**The change in volume per atom of Ba2Zr3PbO9 (P4/mmm) as a function of pressure**

The question taken up next concerns Ba2Zr3PbO9 (P4/mmm): which pressure gives it a change in volume per atom of -1.35 %, to within 0.20 %? It is settled by calculations with PBEsol in the unnamed code. Calculations are available at 2.5, 5, 7.5 and 10 GPa and at no other settings.

At 5 GPa, the starting point, the result is -2.81 %. Too low as it stands, the result leaves open which direction to take, so a second calculation follows at 10 GPa. It yields -5.24 %. The linear estimate from the last two runs is about 2.0 GPa, and the nearest available setting, 2.5 GPa, yields -1.46 %. This lies within the tolerance of the target, and the search ends after three runs.